Using r2SCAN in the unnamed code, we look for the strain along [001] under uniaxial stress that brings the Fermi velocity of Sn (I4_1/amd) to 13.341 ×10⁵ m/s, within 0.010 ×10⁵ m/s. The set of allowed settings is limited to -1, -0.5, 0, +0.5 and +1 %.

A first calculation at 0 % yields 13.210 ×10⁵ m/s. The value is below the target. With only one run, the direction is not yet known, so we try +1 % next, which gives 13.065 ×10⁵ m/s.

From the last two runs, a linear estimate gives about -0.90 %. The run at -1 %, the nearest setting available, yields 13.336 ×10⁵ m/s. This is within the tolerance, so the search ends after three runs.